### Finding the biaxial strain in the (111) plane at which ZrN (rock salt) has the wanted Fermi velocity

We want to find the biaxial strain in the (111) plane at which the Fermi velocity of ZrN (rock salt) comes to 10.10 ×10⁵ m/s, to within 0.01 ×10⁵ m/s, using PBEsol calculations in FLEUR. We did not relax the structures with the same method. They had been relaxed with r2SCAN before these calculations. Only the settings -2.4, -1.6, -0.8 and 0 % are available for runs.

The first run, at 0 %, gives 10.20 ×10⁵ m/s. The first run already used the setting at the end of the range, and its value came out too high. Only settings on one side remain, so the next run used -0.8 %, which gave 10.17 ×10⁵ m/s. From a linear estimate through the last two points, the target lies near -2.67 %. We ran the closest available setting, -2.4 %, and obtained 10.05 ×10⁵ m/s. A straight line through the last two runs reaches the target at about -1.73 %. The nearest setting available is -1.6 %, and it gives 10.10 ×10⁵ m/s. That result falls inside the tolerance, and the search ends after four runs.